## Crystals that contain yttrium: search by formation energy

We search 10 crystals that contain yttrium for one with a formation energy of −0.50 eV/atom, within 0.08 eV/atom, and calculate each candidate in turn with LDA in CP2K 2026.2.

For each candidate, we already know the mean nearest-neighbour distance from previous calculations. The table collects these values.

```
candidate      structure  mean nearest-neighbour distance (Å)
YAlO3           P6_3/mmc                                1.909
Y2MgNiAg            Cmmm                                2.743
YSc2InN4            C2/m                                2.252
Y2ScInN4            C2/m                                2.299
YInCu2           Heusler                                2.801
YBiTeSe              R3m                                2.947
Y2Sc5AlN8           C222                                2.206
YAl3          Cu3Au type                                2.953
YSbO4           I4_1/amd                                1.944
Y4Mg2Ni2CuAg        Amm2                                2.712
```

Earlier results for crystals that contain yttrium show that those with a larger mean nearest-neighbour distance mostly have a higher formation energy. We use this to guide the choice.

1. For YBiTeSe, the first candidate, we get −0.71 eV/atom.
2. This is too low, so we move to a crystal with a larger mean nearest-neighbour distance: YAl3, with 2.953 Å. It gives −0.49 eV/atom.

This crystal meets the target of −0.50 eV/atom, so the search ends after two runs.